Which of these 12 crystals of the CsCl type has a maximum atomic spin moment of 0.923 μB? We accept anything within 0.090 μB and check candidates one by one with SCAN calculations in GPAW. The crystal structures were relaxed beforehand with PBEsol, and these calculations start from those structures.

From earlier calculations, we already know the density of states near the Fermi level of each candidate:

| candidate | DOS within 0.2 eV of the Fermi level (states/eV per atom) |
|---|---|
| CoCu | 0.820 |
| MnAu | 0.403 |
| CoOs | 0.765 |
| FePd | 1.020 |
| CoSi | 0.285 |
| CoAg | 0.689 |
| InCo | 0.566 |
| CoPd | 0.727 |
| FeNi | 1.208 |
| NbCo | 0.376 |
| FePt | 1.050 |
| CoPt | 0.709 |

Among crystals of the CsCl type, earlier results show that a higher density of states near the Fermi level mostly comes with a larger maximum atomic spin moment. This guides which candidate we try next. The first candidate is NbCo, which gives 1.635 μB. The result exceeds the target. The next choice, CoSi, has a lower density of states near the Fermi level of 0.285 states/eV per atom and gives 0.926 μB. This is the crystal we were looking for, so the search ends here.